## Electron affinity of CdTe (zinc blende) as a function of thickness of a film with (110) faces

Which thickness of a film with (110) faces brings the electron affinity of CdTe (zinc blende) to 3.848 eV? We accept results within 0.030 eV. Each run is done with Quantum ESPRESSO 7.5 at the PBEsol level. Runs can be done at 4.6, 6.9, 9.1 and 11.4 Å and nowhere else. Any answer has to come from one of these settings.

The search begins at 6.9 Å, with a result of 3.757 eV. The value is below the target. To find the direction, a second run is made at 4.6 Å. The result is 3.407 eV. The direction was wrong. The next run is at 11.4 Å, on the other side, and it gives 3.961 eV. The target lies between the results at 6.9 Å and 11.4 Å. So the next run is at 9.1 Å, between them. It gives 3.865 eV. That is within the tolerance of the target. The search ends here.